## Searching crystals of space group P4/n for a chosen formation energy

Using PBEsol in VASP, we calculate the formation energy of 8 crystals of space group P4/n one at a time until one reaches -2.40 eV/atom, within 0.08 eV/atom.

The known mean atomic mass of each candidate is shown below.

\begin{tabular}{lr}
\hline
candidate & mean atomic mass (u) \\
\hline
RbInH8N4 & 18.9 \\
RbAlH8N4 & 12.6 \\
RbGaH8N4 & 15.7 \\
Pb5Br8Cl2 & 116.4 \\
Ba5Br8Cl2 & 93.1 \\
Sr5Br8Cl2 & 76.5 \\
Fe2CoNi2 & 57.6 \\
La2ReO5 & 68.0 \\
\hline
\end{tabular}

Earlier results give a useful pointer here: among crystals of space group P4/n, those with a higher mean atomic mass tend, in most cases, to have a lower formation energy.

For Fe2CoNi2, the first candidate, the calculated formation energy is 0.05 eV/atom. Being above the target, this result leads us to Ba5Br8Cl2, which has a higher mean atomic mass of 93.1 u. The calculation returns -2.42 eV/atom. The search thus ends with this crystal, which matches the target of -2.40 eV/atom within the tolerance. In total it took two runs.